Problem: find the biaxial strain in the (001) plane for which the volume per atom of AlN (rock salt) is 8.318 Å³, within 0.020 Å³. Method: calculations with PBEsol, carried out in SIESTA. Runs are possible at -3, -2, -1 and 0 % and at no other setting.

A first run is made at -3 %, and it gives 7.995 Å³. The value so far is too low. Since stretching a crystal usually gives it more volume, the next setting to try is -2 %, which gives 8.098 Å³. A straight line through the last two runs reaches the target at about +0.1 %. The nearest available setting is 0 %, which gives 8.318 Å³. Since this value lies within the tolerance, no further run is needed.